**A search among crystals of three elements for a given minimum direct gap**

The goal was to identify which of 10 crystals of three elements has a minimum direct gap of 6.7 eV to within 0.2 eV. For this purpose, the minimum direct gap was calculated with revPBE+D3(BJ) in Quantum ESPRESSO 7.5, one candidate after another. All calculations were performed on structures that had previously been relaxed with PBE.

The table below gives the known mean atomic mass for every candidate.

```
candidate  structure  mean atomic mass (u)
AlGaO3          C2/m                 28.94
Cd2SeS          P3m1                 83.96
Ca3MgF8         Cmmm                 24.71
GaBP2          P-4m2                 35.62
KMgSb         P4/nmm                 61.72
MgSb2O6     P4_2/mnm                 40.42
ZnCd3Se4          Cm                 89.81
GaAlAs2          R3m                 61.64
GaPO4         P3_121                 27.45
Mg6Te5Se        P3m1                 71.90
```

For crystals of three elements, a higher mean atomic mass has mostly been found alongside a smaller minimum direct gap in earlier results, which informed the order in which candidates were examined. The initial calculation, for MgSb2O6, gives 1.2 eV. As the value lies below the target, the search continued with Ca3MgF8, which has a lower mean atomic mass of 24.71 u and gives 6.8 eV. With agreement within the tolerance, this crystal is the one sought, found after two runs.